A search of copper-doped crystals that contain magnesium for a given substitution energy

Among 13 copper-doped crystals that contain magnesium, which has a substitution energy of 0.5 eV, within 0.1 eV? We calculate the substitution energy for one candidate after another with PBEsol in VASP 6.6.1.

Earlier calculations give the following values of distance to the site's neighbours for the candidates.

| candidate | crystal structure | defect | mean distance to neighbours (Å) |
|---|---|---|---|
| MgZn3Se2S2 | P3m1 | Cu-doped, cell of 32 atoms | 2.37 |
| Li3Mg2 | P3m1 | Cu-doped, cell of 40 atoms | 2.95 |
| MgZn4CdO6 | Pmm2 | Cu-doped, cell of 24 atoms | 1.97 |
| Mg2Mn3AlSe8 | R-3m | Cu-doped, cell of 28 atoms | 2.40 |
| MgO | rock salt | Cu-doped, cell of 32 atoms | 2.13 |
| MgCd3S4 | R3m | Cu-doped, cell of 32 atoms | 2.32 |
| MgSiN2 | Pna2_1 | Cu-doped, cell of 32 atoms | 2.07 |
| Mg3AlPt2 | Fd-3m | Cu-doped, cell of 24 atoms | 2.79 |
| CaMgSi2O6 | C2/c | Cu-doped, cell of 40 atoms | 2.09 |
| Mg5ZnO6 | Cmmm | Cu-doped, cell of 48 atoms | 2.13 |
| MgTiAl2O6 | P-3m1 | Cu-doped, cell of 40 atoms | 2.05 |
| Cs2Mg2I3Br3 | P-6m2 | Cu-doped, cell of 30 atoms | 2.73 |
| Mg3Zn3Se5O | R3 | Cu-doped, cell of 24 atoms | 2.05 |

For copper-doped crystals that contain magnesium, earlier results indicate that the substitution energy is mostly lower where the distance to the site's neighbours is larger. The choice of candidates follows this trend.

Start with Cu-doped MgO. The result is 5.1 eV. The result exceeds the target. We therefore choose Cu-doped Mg3AlPt2, whose distance to the site's neighbours is larger (2.79 Å), and obtain 1.8 eV. The value exceeds the target, so the choice moves to a larger distance to the site's neighbours. Cu-doped Li3Mg2 (2.95 Å) gives 0.5 eV. The search therefore ends with this crystal.